## Which biaxial strain in the (001) plane sets the mean nearest-neighbour distance of ZnCdTe2 (Pmn2_1) to a given value

Question: at what biaxial strain in the (001) plane does the mean nearest-neighbour distance of ZnCdTe2 (Pmn2_1) reach 2.7394 Å, within 0.0020 Å? I answered this with PBE calculations in VASP. There are no runs outside -1, 0, +1 and +2 %, so intermediate settings cannot be checked.

Starting at -1 % gives 2.7095 Å. The value so far is too low. Since stretching a crystal usually moves its atoms apart, the next setting to try is +1 %, which gives 2.7335 Å. Right direction, too short. Going further, to +2 %, gives 2.7431 Å. Neither +1 % nor +2 % gets within the tolerance, although the two are neighbours and their results enclose 2.7394 Å. Closest: +2 % (2.7431 Å). If the value varied linearly between them, the target would be reached at about +1.6 %.

The full list of runs, in order of execution:

```
strain (%),mean nearest-neighbour distance (Å)
-1,2.7095
1,2.7335
2,2.7431
```